The elastic constant C44 of 8 crystals of space group I4/mmm is calculated one candidate at a time, with PET-OMAD-S in UPET, until one comes within 2 GPa of 76 GPa. Earlier calculations give the following values of volume per atom for the candidates.

\begin{tabular}{lr}
\hline
candidate & volume per atom (Å³) \\
\hline
CaRh2P2 & 15.26 \\
SrFe2P2 & 15.78 \\
Ti2WN3 & 9.52 \\
V3Pt4 & 14.29 \\
Na2Mg5Sn3 & 25.37 \\
Ca2Sb & 30.44 \\
Ba3Mo2O7 & 14.31 \\
BaMg2Si2 & 23.25 \\
\hline
\end{tabular}

Earlier results for crystals of space group I4/mmm show that a larger volume per atom mostly goes with a lower elastic constant C44. This tendency guided the choice of candidates. Starting with Ba3Mo2O7, the calculated value is 53 GPa. The value falls short of the target. The next candidate therefore has a smaller volume per atom: Ti2WN3, at 9.52 Å³, which gives 76 GPa. Its value lies within the tolerance, and it is thus the crystal sought.